**Biaxial strain in the (0001) plane required for a target mean nearest-neighbour distance in Zr3HfN4 (P-6m2)**

Target: a mean nearest-neighbour distance of 2.249 Å for Zr3HfN4 (P-6m2), within 0.001 Å. Parameter: biaxial strain in the (0001) plane. Method: PBEsol in VASP 6.6.1. Permitted settings for the runs: -2.25, -1.5, -0.75 and 0 %.

The first run, at 0 %, gives 2.265 Å. So far the value is too high. It is known that stretching a crystal usually moves its atoms apart. The next setting is therefore -0.75 %, which gives 2.257 Å. The linear estimate is -1.50 %. The next run is therefore at -1.5 %, and it gives 2.249 Å. The result is within the tolerance, so no further runs are needed. Total: three runs.